This search looked for the pressure that brought the volume per atom of In2O3 (Ia-3) to 13.41 Å³, with a tolerance of 0.05 Å³, using PBE in VASP. Runs were possible only at the following settings: 0, 3, 6, 9 and 12 GPa.

The search began at 0 GPa, which gave 13.65 Å³.
At this point the result was too high. It is known that pressure lowers the volume per atom. The search therefore moved to 3 GPa, which gave 13.38 Å³.
The result lay close enough to the target of 13.41 Å³, so the search stopped here.